This search went through 8 crystals of space group P3m1 to find one with a maximum zone-centre phonon frequency without LO shift of 1258.27 cm⁻¹, within 40.00 cm⁻¹, with the maximum zone-centre phonon frequency without LO shift obtained for each candidate in turn from PBEsol calculations in the unnamed code.

The table below gives the mean nearest-neighbour distance for each candidate, taken from calculations made earlier.

```
candidate   mean nearest-neighbour distance (Å)
KLuCdH6                                   2.043
Si2Ge                                     2.374
Al6AsP5                                   2.374
ZrTaNb2N4                                 2.194
TiMoSi                                    2.533
TiMoGe                                    2.598
TiMoC                                     2.100
In6Sb2AsP3                                2.607
```

Previous results for crystals of space group P3m1 pointed to a lower maximum zone-centre phonon frequency without LO shift in those with a larger mean nearest-neighbour distance, and this served as the guide for the search.

The first candidate was In6Sb2AsP3, whose maximum zone-centre phonon frequency without LO shift came out at 310.14 cm⁻¹. The result was below the target, and we moved to a smaller mean nearest-neighbour distance with TiMoC (2.100 Å), which gave 673.75 cm⁻¹. Since the value was too low, the next candidate had a smaller mean nearest-neighbour distance. This was KLuCdH6, with a mean nearest-neighbour distance of 2.043 Å, and it gave 1434.42 cm⁻¹. The search ended without a match. From the results so far and the rule that guided the search, the wanted crystal was expected to have a mean nearest-neighbour distance between 2.043 Å and 2.100 Å, but none of the untried candidates fell in that range. The closest result was that of KLuCdH6, at 1434.42 cm⁻¹.